We want the mean nearest-neighbour distance of ZrC (rock salt) to be 2.20 Å, within 0.01 Å. The question is which share of Zr replaced by Ti gives this. Calculations with PBE in VASP 6.6.1 answer it. The allowed settings are 0, 33.3, 66.7 and 100 %. We cannot run a calculation at any other setting.

Start with 33.3 %. The calculation returns 2.27 Å. This is too high. One run does not show which way to go. So a second run is made at 100 %. It gives 2.17 Å. Draw a straight line through the last two results. It meets the target near 80 %. We run at 66.7 %, the closest setting. The result is 2.20 Å. That is within the tolerance, and no further run is needed.